## Screening crystals of three elements by band gap

Using PBE0 in the unnamed code, we calculate the band gap of 11 crystals of three elements one at a time until one lies within 0.2 eV of 2.2 eV. Previous calculations provide the volume per atom of each candidate. The table lists them.

```
candidate,structure,volume per atom (Å³)
Ga3BAs4,Amm2,20.4
BaHCl,P4/nmm,23.3
H4NF,P6_3mc,10.1
BaZrO3,cubic perovskite,14.7
MgHgSe2,P-4m2,27.8
LiHS,Ama2,15.7
Cs2SnI6,Fm-3m,46.1
Al2GaP3,P3m1,20.5
Cd2TeSe,P-4m2,32.0
GaGeTe,R-3m,28.7
Mg3SnO,Pm-3m,16.4
```

Among crystals of three elements, a larger volume per atom has mostly gone with a smaller band gap in earlier results. The search uses this to choose candidates.

Starting with GaGeTe, we get 1.5 eV.

We need a higher value and therefore a smaller volume per atom. The next candidate, BaHCl (23.3 Å³), yields 5.1 eV.

The last two results, joined by a straight line, point to a volume per atom near 27.6 Å³. Running MgHgSe2, whose volume per atom of 27.8 Å³ is the nearest among those left, gives 2.1 eV.

With this result the target of 2.2 eV is met, and the search among the crystals is complete.